## Matching a chosen mean nearest-neighbour distance within crystals that contain indium

The question is which of 13 crystals that contain indium has a mean nearest-neighbour distance of 3.132 Å, to within 0.030 Å. The mean nearest-neighbour distance is calculated for one candidate at a time with r2SCAN in GPAW.

Below, for each candidate, is its mean atomic mass, which is known beforehand.

| candidate | structure | mean atomic mass (u) |
|---|---|---|
| InAu2 | C2/m | 169.59 |
| Sr2TaInO6 | Fm-3m | 56.70 |
| TiIn | P4/mmm | 81.34 |
| Ti4AlInN2 | P-6m2 | 45.16 |
| Nb6AlIn | Pm-3 | 87.40 |
| InCu | WC type | 89.18 |
| GaIn2 | CdI2 type | 99.79 |
| Y3InN4 | Cmmm | 54.70 |
| MnInCu2 | Heusler | 74.21 |
| InF3 | P-3m1 | 42.95 |
| Ga3InSb2As2 | Amm2 | 89.67 |
| In2CdS4 | Aem2 | 67.18 |
| Sc2InBN4 | P3m1 | 33.95 |

Earlier results for crystals that contain indium show that those with a higher mean atomic mass mostly have a larger mean nearest-neighbour distance, which guides the choice here. The calculation for Sr2TaInO6, the first candidate, gives 2.170 Å. Since that is too low, GaIn2 is run next for its higher mean atomic mass (99.79 u). It gives 3.131 Å. This is the crystal we were looking for, so the search stops here.